### Which thickness of a film with (111) faces yields the wanted minimum direct gap for SrF2 (fluorite)

Runs with HSE06@PBE in GPAW 26.7.0 search for the thickness of a film with (111) faces that brings the minimum direct gap of SrF2 (fluorite) to 8.492 eV, within 0.007 eV. Before these calculations, all structures had been relaxed with PBEsol. At 6.6, 10, 13.3 and 16.6 Å a run is possible, and at no other setting.

At 13.3 Å, the first result is 8.533 eV. Too high so far. With a single point the direction is unknown, so 16.6 Å is tried next, giving 8.549 eV.

That moved away from the target. On the other side, at 10 Å, the value is 8.489 eV. Here the search ends, since the result is within the tolerance.